Looking for a crystal with a chosen shear modulus among crystals that contain magnesium

Among 9 crystals that contain magnesium, I searched for the one whose shear modulus is 14 GPa, with a tolerance of 2 GPa. I calculated the shear modulus for each candidate in turn using MACE-MPA-0 in MACE.

Earlier calculations give the mean nearest-neighbour distance for every candidate. I list them below.

```
candidate    structure  mean nearest-neighbour distance (Å)
MgNb2S4           Pnnm                                2.489
MgCdO2              Pm                                2.044
Mg3ZnHg2Se6         P1                                2.573
Mg2GaIn2Hg          Pm                                2.967
Mg3Ni3P4         P-43m                                2.363
Mg3Cd3Se5S        P31m                                2.592
MgZn4CdO6           P3                                2.009
Mg3SiTe           Pmmm                                2.656
MgMoPb2O6         C2/m                                2.097
```

My choice was guided by a trend in earlier results for crystals that contain magnesium: those with a larger mean nearest-neighbour distance mostly have a lower shear modulus. I began the search with MgMoPb2O6 and obtained 54 GPa. Because the result was too high, I looked for a larger mean nearest-neighbour distance and chose Mg2GaIn2Hg at 2.967 Å. I got 6 GPa. To bring the result up, I went to Mg3SiTe, which has a smaller mean nearest-neighbour distance (2.656 Å). Its result was 14 GPa. This crystal matches the target of 14 GPa within the tolerance, which ended my search.